Setting the volume per atom of SiGeO4 (P2_1) through the biaxial strain in the (001) plane

For SiGeO4 (P2_1), the biaxial strain in the (001) plane is sought at which the volume per atom comes to 14.406 Å³ within 0.020 Å³. The runs use PBEsol in Quantum ESPRESSO. Calculations are available only at the following settings: -1.5, -1, -0.5 and 0 %.

The first run, at 0 %, gives 14.696 Å³. The value so far is too high. Since stretching a crystal usually gives it more volume, the next run uses -1 %, which gives 14.420 Å³. The result meets the target of 14.406 Å³ within the tolerance, so no further run is needed. The search took two runs.